# Finding a target band gap among crystals of three elements

The task is to find which of 12 crystals of three elements has a band gap of 1.0 eV, within 0.2 eV. We calculate the band gap one candidate at a time with r2SCAN+D4 in the unnamed code. The structures are relaxed with PBE first and then used as they are.

We have the mean atomic mass for all candidates in advance, as listed here.

| candidate | structure | mean atomic mass (u) |
|---|---|---|
| SrMgF4 | Cmc2_1 | 31 |
| GaInAs2 | P3m1 | 84 |
| In3Sb2As | C222 | 110 |
| Ga5As2P3 | R3m | 59 |
| AlIn3P4 | Amm2 | 62 |
| GaIn2N3 | Cm | 57 |
| Ga5In3Sb8 | Pm | 104 |
| In3Sb2As | C222_1 | 110 |
| Ga4As3P | R3m | 67 |
| SrMgCl4 | Cmc2_1 | 42 |
| InCuO2 | P6_3/mmc | 53 |
| Ag3AsSe3 | R3c | 91 |

Within crystals of three elements, a higher mean atomic mass mostly means a smaller band gap, as earlier results show. This trend steers the selection. The search begins with Ga5As2P3. Its band gap comes out at 1.3 eV. Above target. Next comes AlIn3P4, with a higher mean atomic mass (62 u), and the result is 1.4 eV. Contrary to the guiding rule, AlIn3P4 lands further from the target. The mean atomic mass does not decide the outcome alone, and we go on. To bring the value down, we pick a crystal with a higher mean atomic mass, Ga4As3P at 67 u. It gives 0.9 eV. That result matches the target within the tolerance, and this crystal is the one the search looks for.